### Minimum direct gap of MgCdC2O6 (R-3) as a function of biaxial strain in the (0001) plane

For MgCdC2O6 (R-3), the minimum direct gap should be 6.26 eV, within 0.01 eV. Which biaxial strain in the (0001) plane gives this? HSE06@PBE calculations in GPAW 26.7.0 are used to find out. The geometries used here were relaxed with another method, PBE. Runs are possible only at -1.5, -1, -0.5 and 0 %.

We begin at 0 % and get 6.12 eV. The first value was too low, and it came from an end setting. Only one direction is open. The next run uses -1 % and gives 6.22 eV.

From the last two runs, a straight line puts the target at about -1.40 %. The nearest setting is -1.5 %. There we get 6.26 eV. This meets the target 6.26 eV. No further runs are needed.